Search over pressure for a target mean nearest-neighbour distance of Ti8CN3 (C222)

The aim was to find the pressure that brings the mean nearest-neighbour distance of Ti8CN3 (C222) to 2.022 Å, within 0.001 Å. I calculated it with LDA in VASP. The answer has to come from runs at 0, 4, 8 and 12 GPa, as I cannot run at any other setting.

A first calculation at 8 GPa gives 2.014 Å.

The current value is too low. From physics, pressure usually brings the atoms closer together. The next setting is therefore 0 GPa, and there the value is 2.031 Å.

A straight line through the two latest runs points to about 4.2 GPa. The nearest available setting is 4 GPa, where I obtained 2.022 Å.

I accepted this value, since it lies within the tolerance, and made no further runs.